**The biaxial strain in the (110) plane at which K2NaAlF6 (Fm-3m) reaches a target minimum direct gap**

At which biaxial strain in the (110) plane does the minimum direct gap of K2NaAlF6 (Fm-3m) come to 9.154 eV, within 0.020 eV? We determine this with HSE06@PBE in GPAW 26.7.0. A relaxation with PBEsol provides the crystal structures used here. The available settings are 0, +1, +2 and +3 %, and no others.

Our first run uses 0 % and returns 9.414 eV. A first result above the target at the outermost setting leaves only one direction open. The search therefore turns to +2 % and finds 9.199 eV. We move further in the same direction, to +3 %, since the last step falls short. This yields 9.092 eV. Neither +2 % nor +3 % gives a result within the tolerance, although the target of 9.154 eV lies between them and no setting exists in between. The nearest result belongs to +2 %, with 9.199 eV, and a straight line through both results meets the target at approximately +2.4 %.

The following table summarises all of these runs in the sequence in which they are carried out.

```
strain (%)  minimum direct gap (eV)
0                             9.414
2                             9.199
3                             9.092
```